## Tuning the volume per atom of BN (wurtzite) through the share of N replaced by P

To find the share of N replaced by P that gives BN (wurtzite) a volume per atom of 11.9 Å³ (within 0.3 Å³), I ran SevenNet with SevenNet-l3i5 at several settings. We can only run it at 0, 50, 75 and 100 %.

I started at 0 %. That gave 6.0 Å³. The first run used a setting at one end of the range, and its value was too low. So only settings on one side are left. Next I tried 50 %. It gives 8.4 Å³.

The value moved the right way but didn't get there. So I pushed on to 75 %, which gave 10.3 Å³. From the last two runs, a linear estimate gives roughly 96 %. So I ran 100 %, the nearest setting. That gave 11.8 Å³. This lies within the tolerance of the target. The search took four runs.